## Biaxial strain in the (0001) plane as a means of setting the maximum zone-centre phonon frequency without LO shift of HfB2 (P6/mmm)

This study identifies, by calculation, the biaxial strain in the (0001) plane required for the maximum zone-centre phonon frequency without LO shift of HfB2 (P6/mmm) to equal 829 cm⁻¹ within 7 cm⁻¹. All runs use LDA as implemented in SIESTA. No settings other than 0, +0.8, +1.6 and +2.4 % were included in the calculations.

At +0.8 %, the first run returns 815 cm⁻¹. The value is too low. Since one run alone does not show which way to proceed, a further run is made at +1.6 %, which yields 785 cm⁻¹.

The last step went the wrong way, so 0 %, on the other side, is tried next, returning 849 cm⁻¹. No admissible setting is found: 0 % and +0.8 % are neighbouring settings whose results bracket 829 cm⁻¹, but neither lies within the tolerance. The nearest result, 815 cm⁻¹, is obtained with +0.8 %, and a straight line between the two results reaches the target at about +0.47 %.